**Matching a target ionisation energy within a set of films with (010) faces**

We searched 10 films with (010) faces for an ionisation energy of 4.063 eV (within 0.200 eV). The ionisation energy of each candidate was computed in turn with PBE0@PBE in GPAW. The geometries used throughout were relaxed beforehand with PBE, a different method from the one used for the properties. The band gap of each candidate is known from earlier calculations and is listed below.

| candidate | crystal structure | film | band gap (eV) |
|---|---|---|---|
| BaGa2As2(010) | P2_1/c | 5.1 Å | 1.932 |
| GaAlN2(010) | Cm | 6.3 Å | 4.206 |
| GeO2(010) | Pbcn | 13.5 Å | 3.664 |
| Mg2CdO3(010) | Immm | 4.5 Å | 3.849 |
| GeSnO4(010) | P2_1/c | 4.7 Å | 4.218 |
| AlGa2InP4(010) | Cm | 9.9 Å | 2.411 |
| Ta2O5(010) | Cmmm | 19.7 Å | 3.463 |
| SiO2(010) | Cc | 8.8 Å | 4.340 |
| SrMgF4(010) | Cmc2_1 | 7.4 Å | 9.208 |
| ZrO2(010) | P2_1/c | 7.9 Å | 4.301 |

Earlier results for films with (010) faces show that those with a larger band gap mostly have a higher ionisation energy, and we use this to guide the choice among them. For ZrO2(010), the first candidate, we obtain 5.292 eV. The result exceeds the target, which points to a smaller band gap. We therefore take Ta2O5(010) (3.463 eV) and obtain 7.239 eV. The result for Ta2O5(010) moved away from the target, against the rule of thumb, so the band gap is not all that matters here. We continue the search. Since the value is too high, the next candidate should have a smaller band gap. We chose BaGa2As2(010), with 1.932 eV, and found 4.071 eV. This is close enough to 4.063 eV to satisfy the tolerance, and we take this crystal as the result.